We look for the volume per atom that brings the band gap of Li2S (antifluorite) to 3.16 eV (tolerance 0.01 eV), calculating with PBEsol+D3(BJ) in the unnamed code. Calculations can be done at 13.658, 13.942, 14.227, 14.796, 15.067 and 15.498 Å³ and at no other setting.

The first run, at 15.067 Å³, gives 3.20 eV. That is too high. One run alone does not tell which way to go, so the next is at 13.942 Å³. It gives 3.13 eV.

A straight line through the last two runs reaches the target at about 14.42 Å³. The nearest available setting is 14.227 Å³, which gives 3.15 eV. That matches 3.16 eV within the tolerance, so no more runs are needed.